At which biaxial strain in the (001) plane does the band gap of AlGaInP3 (Imm2) reach 1.218 eV, within 0.010 eV? Calculations with LDA in GPAW answer this. The crystal structures were relaxed beforehand with another method, PBE. Only the values -1.5, 0, +1.5 and +3 % can be sampled in the calculations.

We start at 0 %. The result is 1.191 eV.

The result is below the target. A single run cannot show the direction, so the next run is at +3 %. It gives 0.994 eV.

The last change moved the value away from the target. At −1.5 %, on the other side, the result is 1.254 eV.

No setting meets the target. The settings −1.5 % and 0 % are neighbours, and the target of 1.218 eV lies between their results. Neither result is within the tolerance. The closest is 0 %, with 1.191 eV. A straight line between the two results reaches the target at about −0.6 %.